For Na3AlSeC (Ima2), the question is which biaxial strain in the (001) plane gives a strain normal to the plane of 1.719 % within 0.200 %. Each run is a MACE-MPA-0 calculation in MACE 0.3.16. Calculations are available only at -2, -1, +1 and +2 %.

At +1 %, the starting point, the result is -0.877 %.

So far the value is too low. It is known that a crystal that is stretched in a plane usually gets thinner across it. Accordingly -1 % is tried next and yields 0.895 %.

Drawing a straight line through the last two runs puts the target near -1.9 %. The closest available setting is -2 %, which gives 1.841 %.

The result meets the target of 1.719 % within the tolerance. The search is complete.

All runs described above are listed below in the order in which they were made.

```
strain (%)  normal strain (%)
1                      -0.877
-1                      0.895
-2                      1.841
```